Controlling the minimum direct gap of SrTi2PbO6 (Pmm2) through the shear strain between [001] and [100]

The aim was to find the shear strain between [001] and [100] at which the minimum direct gap of SrTi2PbO6 (Pmm2) reached 2.27 eV within 0.01 eV. This was determined from PBEsol calculations in VASP. The grid of settings comprised 0, +1.5, +3 and +4.5 % only.

The search began at +4.5 %, where the value was 2.33 eV. The starting run was made at the end of the available range, and its value was too high. Only settings on one side were left, and +3 % was tried next. It gave 2.28 eV. This lay close enough to the target of 2.27 eV, and the search stopped after two runs.